Using PBEsol in GPAW 26.7.0, we look for the biaxial strain in the (001) plane at which WMoO6 (Pm) has a minimum direct gap of 2.496 eV, give or take 0.040 eV. For the structures, we relied on a prior relaxation with rVV10. The settings we can compute are limited to -3, -1.5, 0, +1.5 and +3 %.

To begin with, we calculate at 0 % and get 2.294 eV. The value is too low. With a single run we cannot yet tell the direction, so the next run is at +3 %, which gives 2.577 eV. Drawing a straight line through the last two results puts the target at about +2.1 %. We run at +1.5 %, the closest setting available, and get 2.474 eV. This is close enough to the target of 2.496 eV, and the search ends after three runs.